Crystals that contain silver selected by their minimum direct gap

Among 13 crystals that contain silver, we search for one whose minimum direct gap equals 2.13 eV to within 0.10 eV. Each candidate is calculated in turn with HSE06 in VASP.

Earlier calculations provide the volume per atom for all of the candidates, summarised in the table that follows.

```
candidate           structure  volume per atom (Å³)
TaAgO3       cubic perovskite                  12.4
InCd2AgSe4              I-42m                  28.6
LiCdAgSiSe4               I-4                  24.9
InAgO2               P6_3/mmc                  14.9
AlAgSe2                  R-3m                  23.3
CuAgBi2O4               P-6m2                  17.8
Sc2CuAgO4               P-6m2                  13.4
AgPbAsS3               P2_1/c                  24.1
ZnInAgTe3                  Cm                  32.3
CdAgAuSiSe4               I-4                  25.6
ScAgO2               P6_3/mmc                  13.9
LaAgO2               P6_3/mmc                  19.4
AlAgTe2                 I-42d                  30.8
```

Within crystals that contain silver, earlier results link a larger volume per atom to a smaller minimum direct gap in most cases, which offers a guide for the search.

Starting with InCd2AgSe4, we obtain a minimum direct gap of 1.20 eV.

Since the value is too low, we move to a crystal with a smaller volume per atom, namely AgPbAsS3 at 24.1 Å³. Its result is 2.06 eV.

Since this result falls within the tolerance, this is the crystal that was sought, found after two runs.